For BaNi2AsP (P4mm), the strain along [110] under uniaxial stress that gives a transverse strain of 0.7 %, within 0.1 %, is sought here with PBE in VASP 6.6.1. Calculations can be carried out only at the following settings: -1.6, -0.8, +0.8 and +1.6 %.

The first run, at +1.6 %, gives −0.6 %. At this stage the value is too low. Given that a crystal that is stretched in one direction usually shrinks across it, +0.8 % is the setting to try next, and it gives −0.3 %. From a linear estimate through the last two runs, the target lies near −1.87 %. The run at −1.6 %, the closest available, gives 0.6 %. Here the result falls within the tolerance, which concludes the search.

All runs described above are listed below in the order in which they were made.

| strain (%) | transverse strain (%) |
|---|---|
| 1.6 | −0.6 |
| 0.8 | −0.3 |
| −1.6 | 0.6 |